# Search over biaxial strain in the (001) plane for a target volume per atom in Fe3Pt (Cu3Au type)

Goal: a volume per atom of 12.89 Å³ (within 0.01 Å³) for Fe3Pt (Cu3Au type), reached by changing the biaxial strain in the (001) plane. Calculations were done with MACE-MPA-0 in MACE. Calculations could be set up at -2.4, -1.2, 0, +1.2 and +2.4 % and at no other settings.

A first run was made at 0 % and gave 13.09 Å³.

Because stretching a crystal usually gives it more volume and the last result was too high, the next setting followed directly: -2.4 %. Its run gave 12.89 Å³. The value was within the tolerance, so we stopped after two runs.